At which biaxial strain in the (0001) plane does the volume per atom of SiC (P6_3mc) reach 10.170 Å³, to within 0.030 Å³? Calculations with Tersoff in LAMMPS are used to find out. A run may be requested at 0, +0.8, +1.6 and +2.4 %, but not at any other setting.

A first calculation at 0 % yields 10.085 Å³. So far the result is too low. Given that stretching a crystal usually gives it more volume, the setting on the side indicated is +0.8 %, and it yields 10.232 Å³. Since 0 % and +0.8 % are adjacent settings whose results lie on opposite sides of 10.170 Å³, and neither is close enough, no setting satisfies the tolerance. The best available is +0.8 %, which gives 10.232 Å³. Linear interpolation suggests the target would lie at about +0.46 %.